The question was which of 14 crystals of space group Cm came to a band gap of 1.738 eV, within 0.100 eV. Candidates were calculated one after the other with rSCAN in VASP. Before these runs, the structures had been relaxed using r2SCAN. Before the runs, the mean atomic mass of all candidates was available, as follows.

```
candidate     mean atomic mass (u)
HfTiO4                        48.4
SiGe                          50.4
LuNb2AlO8                     43.0
Mg2CdGe3O6                    39.6
ZrTi2GeO8                     32.3
MgZnCdO3                      41.7
LuAlO3                        50.0
ZrHf3Si8                      70.9
MgZnSi2O6                     24.2
Al4BP5                        27.4
Si5Ge3Sn2                     59.6
Ta4Nb2N3                     105.7
CaMg2ZnCd2O6                  39.6
Si5Ge2Sn2C                    53.5
```

The next candidate was chosen using earlier results for crystals of space group Cm, in which a higher mean atomic mass mostly came with a smaller band gap. The first crystal calculated was MgZnCdO3, with a result of 1.454 eV. Since the value was too low, the next candidate needed a lower mean atomic mass. Mg2CdGe3O6, at 39.6 u, was run and gave 1.676 eV. The value fell within the tolerance, so the search ended with this crystal.